# Finding the strain along [100] under uniaxial stress at which CoNiCu2 (Pmm2) reaches a target volume per atom

We look for the strain along [100] under uniaxial stress that brings the volume per atom of CoNiCu2 (Pmm2) to 11.433 Å³ (tolerance 0.005 Å³), using PBE in Quantum ESPRESSO. Runs are possible only at -1, 0, +1 and +2 %.

We start at -1 % and get 11.320 Å³.

Because stretching a crystal usually gives it more volume, a value that is too low calls for a step toward +1 %. That run yields 11.403 Å³.

The last two runs, joined by a straight line, point to about +1.7 %. The next run, at +2 %, the nearest available setting, gives 11.430 Å³.

This meets the target of 11.433 Å³ within the tolerance, and the search stops.